**Li (Cmcm): adjusting share of Li replaced by Ag to reach a chosen density of states near the Fermi level**

The question here is which share of Li replaced by Ag gives Li (Cmcm) a density of states near the Fermi level of 0.42 states/eV per atom, within 0.01 states/eV per atom. We calculate the density of states near the Fermi level with LAK, using VASP 6.6.1. For the geometry, we rely on a prior relaxation with PBE. The calculations are possible at 0, 50, 75 and 100 % and at no other setting.

The first run, at 50 %, gives 0.29 states/eV per atom. The result falls short of the target. To find the direction, we need a second run, and at 0 % it gives 0.42 states/eV per atom. The search stops here, with two runs in total, because this value matches 0.42 states/eV per atom closely enough.